# A target minimum direct gap among films that contain titanium

A minimum direct gap of 2.818 eV, within 0.100 eV, is sought among 11 films that contain titanium. Candidates are calculated one after another with PBEsol in the unnamed code. Earlier calculations give the mean nearest-neighbour distance of each candidate. The table below lists them.

| candidate | crystal structure | film | mean nearest-neighbour distance (Å) |
|---|---|---|---|
| Zr5Ti5S2O18(100) | – | 10 Å, S at the surface | 1.957 |
| TiPdSi(110) | half-Heusler | 10.3 Å | 2.460 |
| ZrTiO4(100) | Pmma | 3.9 Å | 1.891 |
| CdTiO3(10-11) | R-3 | 4.3 Å | 1.872 |
| ZrTiPb2O6(010) | Amm2 | 12.0 Å | 2.028 |
| TiO2(001) | Pnma | 13.5 Å | 1.831 |
| Sc2TiSiO7(010) | Cm | 8.7 Å | 1.770 |
| Cs2TiBr3Cl3(11-20) | R3m | 3.7 Å | 2.630 |
| SrTiO3(100) | I4/mcm | 5.5 Å | 1.954 |
| Sr2ZrTiO6(100) | I4/m | 8.4 Å | 2.039 |
| TiNiGe(110) | half-Heusler | 11.9 Å | 2.376 |

The search was guided by earlier results for films that contain titanium. In these, the minimum direct gap is mostly smaller where the mean nearest-neighbour distance is larger.

First, CdTiO3(10-11) is tried. It gives a minimum direct gap of 2.685 eV. This falls short of the target. TiO2(001) is chosen next, since its mean nearest-neighbour distance of 1.831 Å is smaller. The result is 2.794 eV. This crystal is therefore the one sought.